The goal is a crystal with a band gap of 0.804 eV. A deviation of up to 0.060 eV is accepted. There are 9 crystals with the half-Heusler structure that contain oxygen to choose from. We calculate them one by one with PBEsol in VASP. For each candidate, the formation energy is known from earlier work. The table collects these results.

| candidate | formation energy (eV/atom) |
|---|---|
| HfSeO | -1.49 |
| ZrSeO | -1.52 |
| LaOF | -3.88 |
| CeSeO | -1.85 |
| TiSeO | -1.13 |
| CsRbO | -0.99 |
| LiAgO | -0.68 |
| CeSO | -2.20 |
| CeTeO | -1.19 |

Among crystals with the half-Heusler structure that contain oxygen, earlier results link a higher formation energy to a smaller band gap in most cases. This guides the search.

We start with ZrSeO. The calculated band gap is 0.872 eV. Since the result is too high, HfSeO comes next. Its formation energy of -1.49 eV/atom is higher. The calculation gives 0.904 eV. The calculation for HfSeO moved away from the target. So the rule based on the formation energy does not always hold. The search proceeds. Since the result is too high, CeTeO comes next. Its formation energy of -1.19 eV/atom is higher. The calculation gives 0.762 eV. This is the crystal that was sought.